Tuning the mean nearest-neighbour distance of Zn3CdTe2Se2 (Pm) through the pressure

This search looks for the pressure that gives Zn3CdTe2Se2 (Pm) a mean nearest-neighbour distance of 2.4742 Å, within 0.0009 Å. Each run is a calculation with LDA in VASP. Runs were possible at a fixed set of values, namely 0, 0.5, 1 and 1.5 GPa.

A first run at 1 GPa returns 2.4799 Å. So far the value is too high. Physics tells us that pressure usually brings the atoms closer together. That points the search toward 1.5 GPa. The run there gives 2.4739 Å. This result is close enough to the target of 2.4742 Å. The search is over after two runs.